**Tuning the lattice parameter c of ZrReTe2S2 (P-6m2) by pressure**

The lattice parameter c of ZrReTe2S2 (P-6m2) is to reach 13.316 Å, within 0.020 Å, by a suitable choice of pressure. Calculations with rev-vdW-DF2 in VASP 6.6.1 find it. Runs are possible only at 0, 0.5, 1, 1.5 and 2 GPa.

At 1.5 GPa, the first run gives 13.381 Å. With the value too high and given that pressure usually shortens the lattice parameters, the search moves to 2 GPa. Result: 13.311 Å. This is within the tolerance, and the search stops here, after two runs.